Search for the biaxial strain in the (11-20) plane at which ScAl2InN4 (P3m1) reaches a target volume per atom

For ScAl2InN4 (P3m1), the biaxial strain in the (11-20) plane is varied until the volume per atom comes within 0.02 Å³ of 12.34 Å³, with each setting calculated in UPET at the PET-MAD-S 1.6 level. No setting other than -2.25, -1.5, -0.75 and 0 % can be used in a run.

At 0 %, a value of 12.64 Å³ is obtained in the first run. The next setting is -0.75 %, since the value so far is too high and stretching a crystal usually gives it more volume. The run with -0.75 % returns 12.53 Å³. From a linear estimate based on the last two results, the target is expected near -2.05 %. The closest setting that can be used is -2.25 %, where 12.33 Å³ is obtained. The target is thereby met within the tolerance, so no further runs are made.

All runs described above are listed in the table below in the order in which they were carried out.

| strain (%) | volume per atom (Å³) |
|---|---|
| 0 | 12.64 |
| -0.75 | 12.53 |
| -2.25 | 12.33 |